The aim is to find, among 10 crystals of space group R-3m that contain sulfur, one with an elastic constant C12 of 47 GPa to within 2 GPa. Each candidate is calculated in turn with PET-OMat-S in UPET 0.3.1.

Known values of the formation energy, from earlier calculations, are as follows:

```json
[
  {"candidate": "AuBiS2", "formation energy (eV/atom)": -0.05},
  {"candidate": "HgPb3S4", "formation energy (eV/atom)": -0.39},
  {"candidate": "CdPb3S4", "formation energy (eV/atom)": -0.53},
  {"candidate": "Co3Ge2S2", "formation energy (eV/atom)": -0.29},
  {"candidate": "ZnPb3S4", "formation energy (eV/atom)": -0.49},
  {"candidate": "CdSnSeS", "formation energy (eV/atom)": -0.45},
  {"candidate": "ZrSn3S8", "formation energy (eV/atom)": -0.63},
  {"candidate": "Pb2SeS", "formation energy (eV/atom)": -0.56},
  {"candidate": "PbSnS2", "formation energy (eV/atom)": -0.49},
  {"candidate": "InAgSeS", "formation energy (eV/atom)": -0.34}
]
```

Candidates are chosen using a trend seen in earlier results for crystals of space group R-3m that contain sulfur. Those with a higher formation energy mostly show a higher elastic constant C12. The first result, for AuBiS2, is 89 GPa. Since the value is above the target, we turn to Co3Ge2S2, with a lower formation energy of −0.29 eV/atom. It returns 68 GPa. Linear estimate from the last two results: a formation energy of about −0.53 eV/atom. The nearest remaining candidate, CdPb3S4 at −0.53 eV/atom, gives 46 GPa. The result is close enough to 47 GPa, and this crystal completes the search.